The task is to pick from 11 indium-doped crystals the one whose change in volume per atom is 1.9 %, to within 0.1 %. Each candidate in turn is calculated with PET-OMAD-S, using UPET.

From earlier calculations, the candidates have these distances to the site's neighbours:

```
candidate,crystal structure,defect,mean distance to neighbours (Å)
Zn3Ga2Se6,R3,"In-doped, cell of 33 atoms",2.5988
ZnCd3SeS3,Ima2,"In-doped, cell of 32 atoms",2.5182
Si5Ge9,R3m,"In-doped, cell of 42 atoms",2.5669
Si,I4_1/amd,"In-doped, cell of 48 atoms",2.7473
Si3Ge7,R3m,"In-doped, cell of 30 atoms",2.5732
ZnO,zinc blende,"In-doped, cell of 32 atoms",2.0882
Si5Ge7,P3m1,"In-doped, cell of 36 atoms",2.5449
MgSnAsP,I2_12_12_1,"In-doped, cell of 32 atoms",2.5768
GaAlN2,P3m1,"In-doped, cell of 36 atoms",2.1044
ZrPdSn,half-Heusler,"In-doped, cell of 24 atoms",2.7473
Ge7Sn,P3m1,"In-doped, cell of 32 atoms",2.5661
```

Earlier results on indium-doped crystals show distance to the site's neighbours and change in volume per atom moving in opposite directions in most cases. So a larger distance to the site's neighbours points to a smaller change in volume per atom. We start with In-doped Ge7Sn, which gives −0.3 %. This lies below the target. We move to a smaller distance to the site's neighbours and pick In-doped ZnO (2.0882 Å). It gives 2.5 %. We need to come down, so we choose In-doped GaAlN2, whose distance to the site's neighbours is larger, at 2.1044 Å. This gives 1.8 %. This crystal fits. No further candidate is needed.